On the strain along [0001] under uniaxial stress required for a given volume per atom of Zn5CdS6 (R3m)

Calculations with PBEsol, performed in SIESTA, are used to determine the strain along [0001] under uniaxial stress at which Zn5CdS6 (R3m) attains a volume per atom of 20.53 Å³, to within 0.02 Å³. The set of settings at which calculations were possible is limited to -1, 0, +1 and +2 %.

Calculated at 0 %, the value is 20.41 Å³. The search has so far produced a value that is too low. As stretching a crystal usually gives it more volume, the next run is made at +2 %, which returns 20.62 Å³. The last two results, joined by a straight line, indicate a setting of about +1.1 %. The next run uses the closest available value, +1 %, and gives 20.52 Å³. This lies within the tolerance around the target of 20.53 Å³, and the search ends after three runs.